Target: a minimum optical phonon frequency of 230 cm⁻¹ for Na2O (antifluorite), with a tolerance of 1 cm⁻¹. We vary the biaxial strain in the (110) plane and calculate each case with PBEsol in VASP 6.6.1. Any run has to use one of 0, +0.8, +1.6 and +2.4 %. Settings in between are not available.

We start at 0 % and get 238 cm⁻¹. The first run used an end of the available range and gave a value above the target. Only settings on one side remain, so +1.6 % is run next. It gives 227 cm⁻¹. A straight line through the last two runs reaches the target at about +1.16 %. The nearest available setting is +0.8 %, and it gives 232 cm⁻¹. Between +0.8 % and +1.6 %, which are neighbours, the result passes through 230 cm⁻¹. Still, neither run is within the tolerance. We report +0.8 % as the closest, at 232 cm⁻¹. A straight line between the two points gives about +1.12 % for the target.

Laid out in one table, in the order they were done, the runs look like this:

| strain (%) | min. optical phonon at Γ (cm⁻¹) |
|---|---|
| 0 | 238 |
| 1.6 | 227 |
| 0.8 | 232 |